## Biaxial strain in the (0001) plane required for a target minimum direct gap in Y2GeSb2Te7 (P3m1)

We want to find the biaxial strain in the (0001) plane that brings the minimum direct gap of Y2GeSb2Te7 (P3m1) to 0.89 eV, within 0.01 eV. The minimum direct gap is calculated with HSE06@PBE, using GPAW 26.7.0. The crystal structures had been relaxed with rev-vdW-DF2 before these calculations were run. Calculations can be run only at the following settings: -3, -1.5, 0, +1.5 and +3 %.

A first run at 0 % gives 0.84 eV. That is below the target, but one point does not tell which way to go. A run at +1.5 % gives 0.78 eV. From the last two runs, a linear estimate places the target near -1.3 %. The run at -1.5 %, the nearest available setting, gives 0.85 eV. Drawing a straight line through the last two results gives about -3.2 % for the target. The closest setting that can be run is -3 %. It gives 0.89 eV. That result is close enough to 0.89 eV, and the search stops.